For Mo2TeSe3 (Pmm2), I searched for the biaxial strain in the (010) plane that sets its minimum direct gap to 1.217 eV, within 0.009 eV, using HSE06@PBE in GPAW. I used crystal structures that had already been relaxed with PBE+D3(BJ). The settings available to me were limited to -2.25, -1.5, -0.75 and 0 %.

I began with 0 %, which gives 1.353 eV.

At the edge of the available range, the first setting gives a value above the target. The search is thus restricted to one side. Setting -0.75 % is tried next and yields 1.286 eV.

Fitting a straight line to the last two runs points to about -1.52 %. The nearest setting, -1.5 %, gives 1.212 eV.

This is within the tolerance, so the search is over.